Which uniaxial strain along z gives Mg2Si (Fm-3m) an energy above the undeformed crystal of 10.4 meV/atom? We accept results within 1.0 meV/atom. The calculations use the unnamed code with PBEsol. The choice is limited to +0.6, +1.07, +2.73, +3.63 and +5.96 %. A run at a setting in between is not possible.

Our first calculation is at +0.6 %. It yields 0.3 meV/atom. With the value too low, and knowing that the energy rises as the crystal is deformed further, we choose +2.73 %. This run gives 5.6 meV/atom.

This is closer, but still short of the target. The next run is at +3.63 %, further on. The result is 9.8 meV/atom. It is within the tolerance. So three runs were enough to reach the target.